For Cs2InAgCl6 (Fm-3m), find the strain along [111] under uniaxial stress at which the transverse strain comes to 0.34 % within 0.07 %. Each run is a calculation with MACE-MPA-0+D3(BJ) in MACE 0.3.16. Runs can be done only at -2, -1, +1 and +2 %.

At -2 %, the first run gives 0.68 %. So far the result is too high, and a crystal that is stretched in one direction usually shrinks across it. This points to +1 % as the next setting. It gives -0.33 %.

By a linear estimate from the last two runs, the target lies near -1.0 %. The closest setting available, -1 %, gives 0.33 %. This is within the tolerance, so the search ends here.